**Determination of the share of W replaced by Mo that sets the density of ZrHfW4 (F-43m)**

This search looks for the share of W replaced by Mo that gives ZrHfW4 (F-43m) a density of 11.02 g/cm³, allowing 0.30 g/cm³. All runs are done in SevenNet with SevenNet-0. Runs are possible only at the following settings: 0, 25, 50, 75 and 100 %.

Starting point: 50 %, with a result of 12.41 g/cm³.

This is above the target. One run does not show which direction lowers the value, so a second run is made at 75 %. It gives 11.15 g/cm³.

The result matches 11.02 g/cm³ within the tolerance. The search ends here.